This study seeks the strain along [001] under uniaxial stress that brings the density of ZrHfO4 (P-4m2) to 8.171 g/cm³, within 0.010 g/cm³, by means of PET-MAD-S 1.6 calculations with UPET 0.3.1. Runs could be performed exclusively at 0, +1.2, +2.4 and +3.6 %, and no intermediate settings were considered.

The first run, at +2.4 %, gives 8.087 g/cm³.

The current value is too low. As stretching a crystal usually lowers its density, the appropriate next setting is +1.2 %, for which the calculation returned 8.165 g/cm³. This falls within the tolerance, and the search is accordingly concluded.